The question here is at which strain along [0001] under uniaxial stress the uniaxial stress of MoN (NiAs type) reaches 6.936 GPa, within 2.000 GPa. I answered it with PBEsol calculations in VASP. I could run the calculations only at the following settings: -2.4, -1.2, +1.2 and +2.4 %.

My first calculation was made at -2.4 % and gave -17.397 GPa.

It is known that more stretching needs more tensile stress. Because the current value was too low, this pointed to +1.2 % as the next setting, and the run there gave 7.636 GPa.

Since this value lies within the tolerance, no further runs were needed, and the search took two runs in total.

Interpolating between the runs, exactly 6.936 GPa would be reached at about +1.10 %.